This section describes a search for the biaxial strain in the (10-10) plane that brings the density of SiGe (P-6m2) to 3.988 g/cm³, within a tolerance of 0.004 g/cm³. All runs used Tersoff in LAMMPS 22 Jul 2025. Only the settings -1.5, -1, -0.5 and 0 % are accessible in these calculations.

The search begins at 0 %, with a result of 3.929 g/cm³.

At this point the value is too low. It is known that stretching a crystal usually lowers its density. Following this, we chose -0.5 %, which gives 3.958 g/cm³.

Fitting a straight line to the last two points gives an estimate of about -1.02 %. The next run is at the nearest available setting, -1 %, and gives 3.987 g/cm³.

This is within the tolerance, so the search is complete.